# On the dependence of the density of Mg3ZnO4 (P4/mmm) on pressure

Calculations with rigid-ion Morse, run in LAMMPS 22 Jul 2025, are used to locate the pressure at which the density of Mg3ZnO4 (P4/mmm) comes to 4.684 g/cm³, with a tolerance of 0.020 g/cm³. Calculations are available at 0, 5, 10 and 20 GPa and at no other settings.

At 5 GPa, the starting point, the result is 4.585 g/cm³. It is known that pressure raises the density. Given a value that is too low, the search turns to 20 GPa, where the result is 4.890 g/cm³. A straight line through the last two runs reaches the target at about 9.9 GPa. The nearest available setting is 10 GPa, which gives 4.695 g/cm³. Here the result agrees with the target of 4.684 g/cm³ to within the tolerance, and the search closes after three runs.